Search over biaxial strain in the (0001) plane for the target strain normal to the plane of Mo2TeSe3 (P3m1)

The goal is the biaxial strain in the (0001) plane that brings the strain normal to the plane of Mo2TeSe3 (P3m1) to 0.3 %, with a tolerance of 0.1 %. The runs use LDA in SIESTA. We can run calculations only at -1.5, -0.75, +0.75 and +1.5 %.

The search begins at +1.5 %, with a result of -0.7 %. Because a crystal that is stretched in a plane usually gets thinner across it, a result that is too low points to +0.75 % as the next setting. That run gives -0.4 %. A straight line through the two latest results meets the target near -1.00 %, so the next run uses -0.75 % and returns 0.4 %. With the result inside the tolerance around the target of 0.3 %, the search finishes after three runs.

The following table collects every run from this report in the order of execution.

| strain (%) | normal strain (%) |
|---|---|
| 1.5 | -0.7 |
| 0.75 | -0.4 |
| -0.75 | 0.4 |